Among 13 crystals with the antifluorite structure, we want one with an entropy at 298 K of 43 J/(K·mol of atoms), accepting a deviation of up to 1 J/(K·mol of atoms). The candidates are run one by one with PET-OMAD-S in UPET 0.3.1. Earlier calculations already give the mean nearest-neighbour distance for every candidate. These values are collected here.

```
candidate	mean nearest-neighbour distance (Å)
Na2S	2.8177
Mg2Si	2.7377
Na2Te	3.1408
K2Te	3.5042
Al2Cu	2.4803
Be2C	1.8684
Ga2Pt	2.5631
Mg2Sn	2.9175
In2Pd	2.7537
Rb2S	3.3225
Li2Te	2.7918
Li2Se	2.5753
Al2Pt	2.5527
```

Among crystals with the antifluorite structure, a larger mean nearest-neighbour distance has mostly gone together with a higher entropy at 298 K in earlier results. That trend helps decide which candidate to try next.

We started with Li2Te, which gives 31 J/(K·mol of atoms). That is too low, so the next candidate should have a larger mean nearest-neighbour distance. We chose Na2Te, whose mean nearest-neighbour distance is 3.1408 Å, and it gives 43 J/(K·mol of atoms). This crystal is the one we were looking for, so the search stops here.